Among 11 crystals of space group P6_3/mmc that contain lead, the aim was a volume per atom of 22.9 Å³ to within 0.7 Å³. Each candidate was calculated in turn with PET-OMat-S in UPET.

The table gives the mean atomic mass of each candidate, known in advance.

| candidate | mean atomic mass (u) |
|---|---|
| PbS | 119.63 |
| VPbSe3 | 99.01 |
| V3Pb | 90.01 |
| Hf2PbC | 144.05 |
| MnCoPb | 107.02 |
| CaPb2 | 151.49 |
| GdAgPb | 157.44 |
| LaZn3SiPb | 95.06 |
| PbTe | 167.40 |
| Li2MgPb | 61.35 |
| GdCuPb | 142.67 |

For crystals of space group P6_3/mmc that contain lead, a higher mean atomic mass had mostly come with a larger volume per atom in earlier results, so the search followed that trend. The first candidate was V3Pb, with a volume per atom of 16.5 Å³. This was too low, so the next candidate had a higher mean atomic mass: MnCoPb, at 107.02 u. It gave 16.0 Å³. For MnCoPb, the value went the wrong way, which showed that the mean atomic mass was not the only factor. We carried on. To bring the value up, we picked GdCuPb, with a higher mean atomic mass of 142.67 u, and obtained 23.3 Å³. With this result the crystal was identified, and the search was complete.